**Screening crystals that contain caesium for a specified band gap**

This section searches 12 crystals that contain caesium for a band gap of 3.8 eV, with a tolerance of 0.1 eV. We compute the band gap of one candidate after another with r2SCAN in GPAW 26.7.0.

The following table gives, for every candidate, the formation energy known from earlier calculations.

| candidate | structure | formation energy (eV/atom) |
|---|---|---|
| Cs3P2Cl9 | P-3m1 | -1.432 |
| Cs2SiCl6 | Fm-3m | -1.803 |
| CsSn2Cl5 | I4/mcm | -1.475 |
| Cs2AgBiI4Br2 | I4/mmm | -1.244 |
| CsNaYTlCl6 | F-43m | -2.217 |
| Cs4HgP2 | R-3m | -0.493 |
| Cs3P2BrCl8 | C2/m | -1.412 |
| Cs2AgAuBr6 | I4/mmm | -1.197 |
| CsKS2 | P-62m | -1.127 |
| Cs2ZrPCl | P-6m2 | -0.987 |
| CsCuO | I4/mmm | -1.049 |
| Cs2NaLaCl6 | P4/mmm | -2.429 |

The choice of the next candidate follows a trend seen in earlier results for crystals that contain caesium: a higher formation energy mostly comes with a smaller band gap.

A first calculation, for CsKS2, returns 1.9 eV.

Too low a value calls for a lower formation energy. With -1.803 eV/atom, Cs2SiCl6 fits, and its calculation yields 3.8 eV.

This is the crystal the search looks for, and the search ends after two runs.